### Selection of a crystal by density among crystals of three elements

Which of 10 crystals of three elements has a density of 3.19 g/cm³ within 0.20 g/cm³? Candidates are calculated one after the other with PBE in VASP 6.6.1.

For all candidates the mean atomic mass is available in advance:

\begin{tabular}{lr}
\hline
candidate & mean atomic mass (u) \\
\hline
Sn3PbSe4 (I4/mmm) & 109.9 \\
LaHfSb3 (cubic perovskite) & 136.5 \\
CaHf3O2 (P6/mmm) & 101.3 \\
Bi2TeO4 (R-3m) & 87.1 \\
In2Te2O (P-6m2) & 100.2 \\
SiGeB (P6/mmm) & 37.2 \\
Pd2IrSi2 (P4/mmm) & 92.2 \\
LiRuPb (P-6m2) & 105.1 \\
Sc4Nb3C (P-43m) & 58.8 \\
KZnF3 (F-43m) & 32.3 \\
\hline
\end{tabular}

Earlier results for crystals of three elements show that those with a higher mean atomic mass mostly have a higher density. This guides the choice of candidates. LaHfSb3 is calculated first and gives 5.72 g/cm³. The result exceeds the target. The next candidate has a lower mean atomic mass: Sn3PbSe4 (109.9 u), which gives 6.42 g/cm³. With Sn3PbSe4 the deviation increased, against the expected trend. The mean atomic mass alone does not account for the result, so further runs follow. Since the value is above the target, Sc4Nb3C is chosen next for its lower mean atomic mass of 58.8 u. It yields 4.96 g/cm³. Too high. Moving to a lower mean atomic mass, the next run is SiGeB (mean atomic mass 37.2 u), with a result of 4.57 g/cm³. Since the value is above the target, KZnF3 is chosen next for its lower mean atomic mass of 32.3 u. It yields 3.15 g/cm³. With this result the target of 3.19 g/cm³ is met. This is the crystal sought.